## Setting the volume per atom of Zn6Cd2SeS7 (P3m1) by way of the biaxial strain in the (0001) plane

At which biaxial strain in the (0001) plane does the volume per atom of Zn6Cd2SeS7 (P3m1) reach 21.4 Å³, within 0.1 Å³? Calculations with PET-OMAD-S in UPET 0.3.1 should answer this. Only a fixed set of settings can be run here: -1.6, -0.8, 0, +0.8 and +1.6 %.

Run one is at 0 % and yields 20.9 Å³. The value so far is too low. Since stretching a crystal usually gives it more volume, the next setting to try is +1.6 %. It gives 21.4 Å³. That matches 21.4 Å³ within the tolerance, so no more runs are needed.